This memo sets out a search among 14 crystals of four elements for a density of 7.61 g/cm³ within 0.10 g/cm³, calculating one candidate at a time with LDA in SIESTA 5.4.2.

Known values of mean atomic mass for the candidates are as follows.

| candidate | structure | mean atomic mass (u) |
|---|---|---|
| ReMoSe2S2 | P3m1 | 84 |
| Hf3TiAlSi3 | Pm | 87 |
| AuSn2SbTe5 | P3m1 | 133 |
| RbY2AgF8 | P2_1/m | 44 |
| Cd4Hg2SeS5 | P3m1 | 91 |
| Ga2In3AsP4 | R3m | 68 |
| SrCdAsF | P4/nmm | 73 |
| Li2PbAsP | P4mm | 65 |
| MgZn2Cd3O6 | P31m | 49 |
| ReSnSe2S2 | P3m1 | 88 |
| Mg2In2HgSi | Pm | 84 |
| TiAg4Se2S2 | Fmm2 | 78 |
| AlInSbAs | Pmm2 | 85 |
| MgGaInO4 | R3m | 39 |

Earlier results for crystals of four elements show that those with a higher mean atomic mass mostly have a higher density. This guides the choice of candidates. Starting with Mg2In2HgSi, the density comes out at 6.69 g/cm³. Next comes ReSnSe2S2, chosen for its higher mean atomic mass of 88 u because the last result was too low, and it yields 7.24 g/cm³. The value falls short of the target. We therefore moved to Cd4Hg2SeS5, whose mean atomic mass is higher at 91 u, and obtained 6.06 g/cm³. Contrary to the rule of thumb, Cd4Hg2SeS5 took the value further from the target, which shows that more than the mean atomic mass is involved. Next comes AuSn2SbTe5, chosen for its higher mean atomic mass of 133 u because the last result was too low, and it yields 7.66 g/cm³. This crystal fits the target, and the search stops here.